At which biaxial strain in the (010) plane does the density of Sn2Te3S (Cm) reach 6.02 g/cm³, within 0.02 g/cm³? Calculations with r2SCAN+D3(BJ) in VASP are used to find out. Runs can be performed at -3, -1.5, 0, +1.5 and +3 % and at no other settings.

Starting at +1.5 %, the calculation returns 5.90 g/cm³. It is established that stretching a crystal usually lowers its density. With the value so far too low, the search continues at 0 %. The result is 6.02 g/cm³. The target was 6.02 g/cm³. This result is within the tolerance, so no further run is needed.